The question considered here is which share of In replaced by Al gives InSe (rock salt) a mean nearest-neighbour distance of 2.83 Å, to within 0.01 Å. It is answered with AM05 calculations carried out in VASP. The set of settings at which calculations were possible is limited to 0, 25, 50, 75 and 100 %.

At 100 %, the initial run yields 2.70 Å.

A value that is too low at an extreme setting leaves only one direction open. Accordingly, 75 % was examined next, and it gave 2.76 Å.

A straight line through the preceding two runs meets the target at approximately 46 %. Since 50 % is the nearest setting available, the calculation is made there, giving 2.81 Å.

The direction was correct but the step too small. A further run at 0 % yields 2.91 Å.

Since the results at 0 % and 50 % bracket the target, a run is made at 25 %, which lies between them. The value obtained is 2.87 Å.

No setting satisfies the requirement. The target, 2.83 Å, falls between the results obtained with the neighbouring settings 25 % and 50 %, and neither is within the tolerance. Setting 50 % comes nearest, with 2.81 Å. Interpolating linearly between the two gives approximately 42 %.